### Determination of the strain along [110] under uniaxial stress required for a target static permittivity in GaAlN2 (P4/mmm)

Calculations at the r2SCAN level with the unnamed plane-wave code were used to find the strain along [110] under uniaxial stress for which the static permittivity of GaAlN2 (P4/mmm) equals 29.48 to within 0.10. The search is limited to the values -0.5, 0, +0.5 and +1 %, at which calculations can be performed.

At 0 %, a value of 29.21 was obtained. The value was too low. To establish the direction of the change, a further run was carried out at +1 %, which gave 30.61. The runs at 0 % and +1 % lie on either side of the target. An intermediate setting, +0.5 %, was therefore used, and 29.69 was obtained. No setting was found that meets the tolerance. The results for 0 % and +0.5 %, two neighbouring settings, lie on either side of 29.48. With 29.69, +0.5 % comes closest. Interpolating linearly between the two results gives an estimate of about +0.28 %.